# Screening crystals of space group Cm for a target formation energy

The search covers 10 crystals of space group Cm. The target is a formation energy of -0.77 eV/atom with a tolerance of 0.06 eV/atom, and each candidate is calculated singly with PBEsol in VASP 6.6.1.

The table below lists the mean nearest-neighbour distance for each candidate. These values come from earlier calculations.

| candidate | mean nearest-neighbour distance (Å) |
|---|---|
| Si2Ge3Sn | 2.44 |
| Zn4Se3O | 2.21 |
| CdPb3Te2Se2 | 2.98 |
| VW3CN3 | 1.97 |
| Al2GaBP4 | 2.17 |
| Mn2MoGeO7 | 1.82 |
| Ti2FeRuO6 | 1.86 |
| Na3LiGe8N12 | 1.90 |
| ZrGePb2N4 | 2.01 |
| Ga3InAs4 | 2.47 |

Earlier results for crystals of space group Cm show that a larger mean nearest-neighbour distance mostly goes with a higher formation energy. This trend guides the choice of candidates.

For the first candidate, Ti2FeRuO6, the formation energy is -1.96 eV/atom.

Since the result is too low, a candidate with a larger mean nearest-neighbour distance is chosen. Ga3InAs4 has a mean nearest-neighbour distance of 2.47 Å and gives -0.26 eV/atom.

Drawing a straight line through the two latest results gives a mean nearest-neighbour distance of roughly 2.29 Å. Among those left, Zn4Se3O lies nearest, at 2.21 Å. It yields -0.74 eV/atom.

It meets the target of -0.77 eV/atom within the tolerance. The search ends after three runs.